The question was at which pressure the lattice parameter c of Cu2PbPN (P4/mmm) reached 5.286 Å, within 0.020 Å. We answered it with PBE calculations in VASP. The available settings were 0, 2, 4 and 6 GPa. No others could be used.

A first run at 6 GPa came out at 5.175 Å. Pressure usually shortens the lattice parameters. The value so far was too low, so this fixed the side to search. We ran 4 GPa and obtained 5.241 Å. Fitting a straight line to the last two points gave about 2.6 GPa. At 2 GPa, the nearest available setting, the value was 5.321 Å. No setting met the tolerance. The target of 5.286 Å lay between the results of two neighbouring settings, 2 GPa and 4 GPa. Of the two, 2 GPa came closer, with 5.321 Å. Joining the two results by a straight line gave about 2.9 GPa for the target.